The density of Si5Ge3 (P-43m) is to be brought to 3.491 g/cm³, within 0.020 g/cm³. The required share of Ge replaced by C is found by runs with PBEsol, done in ABINIT. Available settings: 0, 33.3, 66.7 and 100 %. No other settings can be run.

First, 0 % is tried. It gives 3.554 g/cm³. Too high a value was returned by the first run. That run had been made at an extreme setting. For this reason the remaining candidates all lie on one side, and 66.7 % is taken next. The result is 3.345 g/cm³. From a linear estimate, the target is expected near 20 %. So 33.3 % is used, as the closest setting. The result is 3.501 g/cm³. The tolerance is met, so no further runs are needed.